I wanted to find which of 10 crystals that contain cobalt has a density of states near the Fermi level of 1.019 states/eV per atom, within 0.040 states/eV per atom, calculating the density of states near the Fermi level for one candidate at a time with LDA in CP2K 2026.2. All structures used here had first been relaxed with PBE.

The table below lists the mean atomic mass of each candidate, which was already known.

```
candidate,structure,mean atomic mass (u)
CoNiSi4,R-3m,38
Mn2CoNi,P4/mmm,57
Co2NiSi6,Immm,38
AlCo4Ge,P-6m2,56
VCo2Pb,Heusler,94
TiVCo2,Pmm2,54
CoNiGe2,Pmc2_1,66
CoNi2Si6,P-3m1,38
Fe2CoNi,P4/mmm,57
CoNi3Si2Ge2,Pm,55
```

I guide the choice by a trend seen in earlier results for crystals that contain cobalt: those with a higher mean atomic mass mostly have a higher density of states near the Fermi level. My first calculation was for CoNi2Si6. It gave 0.211 states/eV per atom. To bring the value up, I picked CoNiGe2, with a higher mean atomic mass (66 u), and got 0.386 states/eV per atom. The result is below the target. Next came VCo2Pb, with a higher mean atomic mass of 94 u, which gave 1.025 states/eV per atom. This is the crystal the search was meant to find, and no further candidates need checking.